# Finding a crystal with the right maximum gap near the Fermi level among point defects in crystals that contain manganese

The question here is which of 14 point defects in crystals that contain manganese has a maximum gap near the Fermi level of 0.722 eV, within 0.040 eV. We calculate the maximum gap near the Fermi level one candidate at a time with PBE in the unnamed code. We start from what earlier calculations tell us about the distance to the site's neighbours of each candidate:

| candidate | crystal structure | defect | mean distance to neighbours (Å) |
|---|---|---|---|
| K2MnS2 | Ibam | 25% As | 2.471 |
| Rb2MnS2 | Ibam | Au-doped, cell of 30 atoms | 2.788 |
| MgMnTe2 | P-4m2 | Ga-doped, cell of 32 atoms | 2.809 |
| Ba2MnO3 | C2/c | Ga-doped, cell of 24 atoms | 1.887 |
| MnAlO3 | P-1 | Zn-doped, cell of 30 atoms | 2.084 |
| MnS | R-3m | Cd-doped, cell of 28 atoms | 2.675 |
| MnSe | rock salt | Al-doped, cell of 28 atoms | 2.647 |
| MnZnS2 | Cm | Al-doped, cell of 32 atoms | 2.297 |
| Li2Mn3CdO8 | R-3m | Mg-doped, cell of 28 atoms | 1.976 |
| MnSnO3 | R-3 | Cr-doped, cell of 40 atoms | 2.005 |
| MnO | R-3m | F-doped, cell of 28 atoms | 2.379 |
| Mn5O8 | C2/m | W-doped, cell of 26 atoms | 1.896 |
| Na4Li2MnCl8 | I4/mmm | Br-doped, cell of 30 atoms | 2.849 |
| TiMn2SnO6 | R3 | Sc-doped, cell of 40 atoms | 2.138 |

To choose the next candidate, we lean on earlier results for point defects in crystals that contain manganese, which show that those with a larger distance to the site's neighbours mostly have a larger maximum gap near the Fermi level.

First up is Cr-doped MnSnO3, with a maximum gap near the Fermi level of 0.267 eV. As the result falls short of the target, Al-doped MnZnS2, with a larger distance to the site's neighbours of 2.297 Å, is calculated next and gives 1.118 eV. If we draw a straight line through the last two points, the target sits near a distance to the site's neighbours of 2.161 Å. The nearest remaining candidate is Sc-doped TiMn2SnO6, at 2.138 Å, which gives 0.728 eV. That matches the target of 0.722 eV, and we can stop after three runs.